This section describes a search among 13 crystals of space group P2/m for a mean nearest-neighbour distance of 3.01 Å, within a tolerance of 0.04 Å. Each candidate was calculated in turn with SevenNet-l3i5 as implemented in SevenNet 0.13.0.

Before the search, the mean atomic mass of each candidate was already available. It is listed below.

| candidate | mean atomic mass (u) |
|---|---|
| HfNbMo2 | 115.8 |
| HfSiSn2O8 | 47.7 |
| Sc2AlGa3N6 | 34.2 |
| Li2FeCoO4 | 24.1 |
| CsLuSeS | 104.7 |
| Al7Ni5Pt2 | 62.3 |
| RbYMg4Sb4 | 75.9 |
| AlGaCu2O4 | 36.0 |
| InAu2PdSn4 | 136.3 |
| ZnHgPb6Te8 | 158.1 |
| YSc2N3 | 36.8 |
| Cd6Se5S | 91.8 |
| FeNi | 57.3 |

In earlier results for crystals of space group P2/m, the mean atomic mass and the mean nearest-neighbour distance mostly rise together, so that a higher mean atomic mass goes with a larger mean nearest-neighbour distance. We use this to pick candidates. Starting with Li2FeCoO4, we obtain a mean nearest-neighbour distance of 2.02 Å. The value lies below the target. A crystal with a higher mean atomic mass is therefore next: HfNbMo2, whose mean atomic mass is 115.8 u. It gives 2.76 Å. A linear estimate from the last two results places the target near a mean atomic mass of 146.8 u. The closest remaining candidate is InAu2PdSn4, at 136.3 u, which gives 2.79 Å. Since the result is too low, we moved to a higher mean atomic mass and calculated ZnHgPb6Te8 (158.1 u), obtaining 3.00 Å. This crystal is the one we were looking for, and the search ends here.